## Dependence of the volume per atom of Mg2Pb (antifluorite) on pressure

For Mg2Pb (antifluorite), the pressure is sought at which the volume per atom comes to 24.580 Å³, with a tolerance of 0.200 Å³. The runs are PET-OMat-S calculations performed in UPET 0.3.1. The set of settings at which runs are possible is limited to 0, 2, 4 and 6 GPa.

The search begins at 0 GPa, where the value is 27.515 Å³. The current value is too high. It is known that pressure lowers the volume per atom. The search therefore moves to 2 GPa, which yields 26.069 Å³. From a linear estimate based on the last two runs, the target lies at about 4.1 GPa. The next run is therefore made at 4 GPa, the nearest available setting, and gives 24.984 Å³. The last step went in the right direction but not far enough. The next run, at 6 GPa, further along, gives 24.137 Å³. Between 4 GPa and 6 GPa, two neighbouring settings, the result passes through the target value of 24.580 Å³, yet neither setting gives a result within the tolerance. 4 GPa is the closer of the two, with 24.984 Å³. By linear interpolation, the target would be reached at about 5.0 GPa.